The aim is to find the thickness of a film with (110) faces at which the net spin moment per atom of NiAg (CsCl type) reaches 0.170 μB, within 0.005 μB. Calculations with PBEsol in VASP are used to answer this. At settings other than 4.2, 8.5, 12.7 and 17 Å, no runs could be done.

At 4.2 Å, the first calculation gives 0.236 μB. With the first run at the limit of the range and its value too high, only the settings on the far side were left to try. 8.5 Å came next and gave 0.185 μB. The last step was in the right direction but too short. Continuing to 12.7 Å gives 0.169 μB. The result lies close enough to 0.170 μB to count as a match, and the search stopped here.